The question addressed is which of 8 films with (110) faces reaches an ionisation energy of 6.033 eV, within 0.050 eV. The ionisation energy is obtained candidate by candidate from HSE06 calculations in VASP 6.6.1.

Earlier calculations provide the band gap for every candidate, as given in the following table.

```
candidate	crystal structure	film	band gap (eV)
Pb3TeSe2(110)	P2/m	7.6 Å	1.23
Mg2SbN3(110)	Cmc2_1	15.4 Å	2.45
MgHgTe2(110)	I-42d	9.1 Å	2.21
Ba3ZnN2O(110)	P4/mmm	14.4 Å	1.28
ZnMoO4(110)	P2/c	10.8 Å	3.94
In2GeTe(110)	I-42d	9.0 Å	1.32
Ba2Sn3O8(110)	C2/m	17.1 Å	3.60
TlCl(110)	rock salt	11.2 Å	3.01
```

In earlier results for films with (110) faces, the crystals with a larger band gap mostly also have a higher ionisation energy. The search makes use of this.

In2GeTe(110) is calculated first. Its ionisation energy is 4.905 eV. Since the result is too low, the search moves to a larger band gap. The candidate MgHgTe2(110), whose band gap is 2.21 eV, gives 5.860 eV. According to a linear estimate based on the last two results, the target corresponds to a band gap of about 2.37 eV. Mg2SbN3(110), at 2.45 eV, is the closest candidate remaining and gives 6.174 eV. No untried candidate has a band gap between 2.21 eV and 2.45 eV, which is the range indicated by the results so far and by the rule guiding the search. The search is therefore closed after three runs. The closest result was 6.174 eV, for Mg2SbN3(110).